### Searching crystals that contain phosphorus for a given minimum direct gap

This brief searches 13 crystals that contain phosphorus for one whose minimum direct gap is 4.38 eV, to within 0.20 eV. Each candidate is calculated in turn with HSE06, using the unnamed code. The candidates and their known values of the mean atomic mass are given below.

```
candidate           mean atomic mass (u)
Al3CuP2Se2 (P-4m2)                 45.55
SiPbP2 (I-42d)                     74.31
Si3P4 (P6_3/m)                     29.74
MgP2O6 (C2/m)                      20.25
TiGeP2O (Cc)                       39.69
BP (zinc blende)                   20.89
InP (zinc blende)                  72.90
Al2In2P3N (Pmm2)                   48.82
Ca2PN3 (Cmce)                      25.53
Ga3BP3N (Cm)                       40.86
Ga3CuP2S2 (P-4m2)                  49.85
LaZnPO (P4/nmm)                    62.82
InPF6 (R-3)                        32.47
```

Earlier results indicate that, for crystals that contain phosphorus, the minimum direct gap is mostly smaller where the mean atomic mass is higher. The choice of candidates follows this pattern.

We start with LaZnPO, which gives 1.48 eV.

The value falls short of the target, so the next choice is TiGeP2O, whose mean atomic mass is lower at 39.69 u. Its result is 1.58 eV.

This is too low, so a crystal with a lower mean atomic mass is tried next: MgP2O6, whose mean atomic mass is 20.25 u. It gives 7.36 eV.

A linear estimate from the last two results places the target near a mean atomic mass of 30.27 u. The closest remaining candidate is Si3P4 (29.74 u), which yields 0.56 eV.

A linear estimate based on the last two results points to a mean atomic mass of about 24.41 u, and Ca2PN3, the nearest remaining candidate at 25.53 u, yields 3.93 eV.

Next comes BP, whose mean atomic mass of 20.89 u is closest to the linear estimate of 24.97 u. Its result is 4.35 eV.

This is the crystal that was sought, and no further candidates need to be checked.